Calculations with PBE in the unnamed code determine which biaxial strain in the plane normal to [001] brings the volume per atom of HfB2 (P6/mmm) to 9.97 Å³, within 0.02 Å³. Runs are possible only at the following settings: -2.5, -1.5, -0.5 and 0 %.

The first run, at −2.5 %, gives 9.60 Å³. −1.5 % is chosen next because the value so far is too low and stretching a crystal usually gives it more volume. It gives 9.74 Å³.

Fitting a straight line to the last two results puts the target near +0.14 %. The run is made at 0 %, the nearest available setting, and gives 9.96 Å³. The value is within the tolerance. The search ends.